Which of 15 crystals of three elements has a minimum direct gap of 4.3 eV, within 0.2 eV? We calculate the minimum direct gap with PBEsol in the unnamed code, one candidate at a time. We start from the mean nearest-neighbour distance of each candidate, which earlier calculations have already provided:

```json
[
  {"candidate": "Ca2Ge3O8", "structure": "C2/m", "mean nearest-neighbour distance (Å)": 1.945},
  {"candidate": "Sc2Ge2O7", "structure": "C2/m", "mean nearest-neighbour distance (Å)": 1.810},
  {"candidate": "GeSnTe2", "structure": "Cm", "mean nearest-neighbour distance (Å)": 2.928},
  {"candidate": "LuNbO4", "structure": "P-4m2", "mean nearest-neighbour distance (Å)": 2.062},
  {"candidate": "SiCO4", "structure": "P2", "mean nearest-neighbour distance (Å)": 1.443},
  {"candidate": "Sc3In2N5", "structure": "C2/m", "mean nearest-neighbour distance (Å)": 2.231},
  {"candidate": "GeC3O8", "structure": "C2", "mean nearest-neighbour distance (Å)": 1.403},
  {"candidate": "HfSeO", "structure": "half-Heusler", "mean nearest-neighbour distance (Å)": 2.553},
  {"candidate": "Sc3InN4", "structure": "I4/mmm", "mean nearest-neighbour distance (Å)": 2.226},
  {"candidate": "Sn2As2O7", "structure": "Fd-3m", "mean nearest-neighbour distance (Å)": 2.089},
  {"candidate": "Ga2AsP", "structure": "R3m", "mean nearest-neighbour distance (Å)": 2.380},
  {"candidate": "AgNbO3", "structure": "C2/m", "mean nearest-neighbour distance (Å)": 1.981},
  {"candidate": "Ge3SnO8", "structure": "Pmmm", "mean nearest-neighbour distance (Å)": 1.908},
  {"candidate": "Zn2TeS", "structure": "R3m", "mean nearest-neighbour distance (Å)": 2.399},
  {"candidate": "Ga2CdO4", "structure": "I-4", "mean nearest-neighbour distance (Å)": 1.895}
]
```

Earlier results for crystals of three elements show that those with a larger mean nearest-neighbour distance mostly have a smaller minimum direct gap. We use this to guide the choice of the next candidate.

First, we calculate GeSnTe2. The result is 0.2 eV.

The value lies below the target. We therefore choose a crystal with a smaller mean nearest-neighbour distance, namely AgNbO3 (1.981 Å), which gives 1.3 eV.

The value falls short of the target, so we go to a smaller mean nearest-neighbour distance. For GeC3O8 (mean nearest-neighbour distance 1.403 Å), the result is 4.2 eV.

This crystal is the one we were looking for, so the search ends after three runs.